A worked example: pressure and the band gap of ScZnInO4 (R3m)

The task is to find the pressure at which ScZnInO4 (R3m) has a band gap of 2.104 eV. A result within 0.020 eV counts. We use LDA in VASP 6.6.1. Runs are possible at 0, 4, 8 and 12 GPa, and at no other setting.

We start at 12 GPa. The result is 2.136 eV. We started at the extreme setting. The value was too high. So we can only move in one direction, and 4 GPa comes next. It gives 1.982 eV.

Now the target is bracketed. It falls between the values at 4 GPa and 12 GPa. We run at 8 GPa, in between. The result is 2.061 eV. So the available settings are not fine enough. The target of 2.104 eV falls between the results for 8 GPa and 12 GPa, two neighbours, and both miss. The closer result is for 12 GPa: 2.136 eV. A linear estimate places the target at about 10.3 GPa.